**Pressure and the lattice parameter c of Ba3TiO5 (I4/mcm)**

I wanted to know at which pressure the lattice parameter c of Ba3TiO5 (I4/mcm) reaches 11.847 Å, within 0.020 Å. I answered this with calculations using PBE in VASP. Only the settings 0, 4, 8 and 16 GPa are open to calculation here.

The first run, at 0 GPa, gives 11.981 Å. So far the value is too high. Since pressure usually shortens the lattice parameters, I moved to 8 GPa, which gives 11.739 Å.

Taking the last two runs and joining them by a straight line gives about 4.4 GPa for the target. Running 4 GPa, the closest available, gives 11.849 Å. I accepted this value, since it lies within the tolerance, and made no further runs.